The goal here is to find the biaxial strain in the (0001) plane at which LiTaO3 (R3c) has a density of 7.322 g/cm³, within 0.030 g/cm³. We answer this with PET-OMat-S, using UPET 0.3.1. Keep in mind that the settings are fixed in advance. Only -4.5, -3, -1.5 and 0 % can be used.

The first run, at -4.5 %, gives 7.712 g/cm³. At this point the value is too high. It is known that stretching a crystal usually lowers its density, so the search moves to -3 %. The result there is 7.548 g/cm³.

Following a straight line through the last two points, the target should lie near -0.9 %. So the next run is at -1.5 %, the closest setting, and gives 7.391 g/cm³. We are closer now, but not yet there. Going further in the same direction, to 0 %, yields 7.239 g/cm³. Since -1.5 % and 0 % are neighbours and their results bracket 7.322 g/cm³ without either being close enough, no setting satisfies the tolerance. We report -1.5 % as the closest, with 7.391 g/cm³, and note that linear interpolation gives about -0.8 % for the target.